The task is to find the pressure at which NiCu3 (Cmmm) has a lattice parameter b of 4.063 Å, to within 0.002 Å. The lattice parameter b is calculated with r2SCAN in VASP. Only the settings 0, 1.5, 3, 4.5 and 6 GPa are available for the runs, so the answer has to be one of these.

The search begins with a run at 0 GPa, which gives 4.099 Å. The value so far is too high. Since pressure usually shortens the lattice parameters, the next setting to try is 3 GPa, which gives 4.075 Å. The linear estimate from the last two runs is about 4.5 GPa. The closest setting we can use is 4.5 GPa, and there the result is 4.063 Å. This is within the tolerance of the target, so the search ends here.